For SiGeO4 (Cmmm), the biaxial strain in the (001) plane giving a minimum direct gap of 2.84 eV within 0.01 eV is located with PBEsol calculations in FLEUR MaX-R8.1. Only 0, +0.8, +1.6 and +2.4 % are supported as settings for new runs.

The first run, at 0 %, gives 3.04 eV. With the end of the range already tried and found too high, the remaining settings all lay on one side. Of these, +1.6 % was chosen next. It gave 2.85 eV. Since the target is reached within the tolerance, the search is complete.